Using PBEsol in GPAW 26.7.0, runs on CuAg (R-3m) are made at several values of strain along [0001] under uniaxial stress until the Fermi velocity comes to 12.134 ×10⁵ m/s, within 0.004 ×10⁵ m/s. It should be recorded that runs were possible at -1.5, -0.75, 0, +0.75 and +1.5 % and at no other settings.

At +1.5 %, the result was 12.187 ×10⁵ m/s. Because the first run was made at the extreme setting and its result was too high, the search can proceed in one direction only. The run at 0 % followed and gave 12.156 ×10⁵ m/s. A linear estimate from the last two results places the target near -1.06 %. The run at -0.75 %, the closest setting available, gave 12.133 ×10⁵ m/s. The target is thus met within the tolerance, and the search concludes.